Using the unnamed code with r2SCAN+D4, candidates among 12 films with (11-20) faces are calculated one by one until one has an electron affinity of 4.54 eV, within 0.05 eV. The crystal structures were relaxed beforehand with r2SCAN.

Earlier calculations give the band gap of each candidate:

| candidate | crystal structure | film | band gap (eV) |
|---|---|---|---|
| ZnSe(11-20) | wurtzite | 6.1 Å | 2.81 |
| Al2In2P3N(11-20) | P3m1 | 5.8 Å | 1.35 |
| GaInBiAs(11-20) | R3m | 13.2 Å | 0.48 |
| ZnHgTeSe(11-20) | P3m1 | 4.3 Å | 2.41 |
| MgS2(11-20) | R-3m | 21.9 Å | 1.39 |
| MgZnSe2(11-20) | P3m1 | 10.4 Å | 2.86 |
| Be4CdSe2S3(11-20) | R3m | 5.4 Å | 2.89 |
| Cd3SeS2(11-20) | P-3m1 | 7.7 Å | 0.61 |
| CaSb2O6(11-20) | P-31m | 8.0 Å | 2.36 |
| GaInAs2(11-20) | R3m | 6.2 Å | 0.63 |
| Zn2BeSe2S(11-20) | P3m1 | 5.7 Å | 2.56 |
| HgZnTe2(11-20) | R3m | 8.9 Å | 1.42 |

Earlier results for films with (11-20) faces show that those with a larger band gap mostly have a smaller electron affinity. This guides the choice. Run 1 is Al2In2P3N(11-20). Result: 4.22 eV. The result lies below the target. The next candidate therefore has a smaller band gap: GaInAs2(11-20), at 0.63 eV, which gives 4.57 eV. That matches. Search done after two runs.